At which pressure does the mean nearest-neighbour distance of NiO (rock salt) reach 2.051 Å within 0.003 Å? Determined by calculations with rigid-ion Morse in LAMMPS 22 Jul 2025. Of all settings, only 0, 5, 10, 15 and 20 GPa can be used for runs.

Run 1 at 0 GPa: 2.095 Å.

The value so far is too high. Since pressure usually brings the atoms closer together, the next setting is 5 GPa, which gives 2.078 Å.

A straight line through the last two runs reaches the target at about 12.9 GPa. The nearest available setting, 15 GPa, gives 2.050 Å.

That matches 2.051 Å within tolerance, and the search stops here, after three runs.